Calculations with PET-OMat-S in UPET serve to establish the biaxial strain in the (0001) plane at which Fe5Si3 (P6_3/mcm) attains a mean nearest-neighbour distance of 2.270 Å, within 0.004 Å. The available runs are restricted to the settings -3.6, -2.4, -1.2 and 0 %.

The first run, at 0 %, gives 2.319 Å. It is known that stretching a crystal usually moves its atoms apart. With the present value too high, the appropriate next setting is −2.4 %, and it gives 2.281 Å. The last two results, joined by a straight line, reach the target at roughly −3.1 %. At −3.6 %, the nearest available setting, the result is 2.261 Å. Neither −3.6 % nor −2.4 %, which are neighbours among the available settings, gives a result within the tolerance, although the target of 2.270 Å lies between them. The nearest is −3.6 % with 2.261 Å. Interpolating linearly, the target would be reached at about −3.1 %.

All calculations are collected in the following table, in order of execution.

| strain (%) | mean nearest-neighbour distance (Å) |
|---|---|
| 0 | 2.319 |
| −2.4 | 2.281 |
| −3.6 | 2.261 |